Sought is the pressure at which BeTe (zinc blende) has a band gap of 1.75 eV (within 0.01 eV). Calculations with PBEsol in VASP are used for this. No settings other than 0, 2, 4 and 6 GPa are accessible for the runs.

A first run at 0 GPa gives 1.83 eV. Too high a value was returned by the first run, made at an extreme setting. This left settings on a single side, of which 4 GPa was taken next. It gave 1.67 eV. The linear estimate from the last two runs is about 2.0 GPa. At 2 GPa, the closest setting available, 1.75 eV is obtained. The target of 1.75 eV is reached within the tolerance. No further settings were tried.

All runs described above are listed in the table below, in the order in which they were carried out.

```
pressure (GPa)  band gap (eV)
0                        1.83
4                        1.67
2                        1.75
```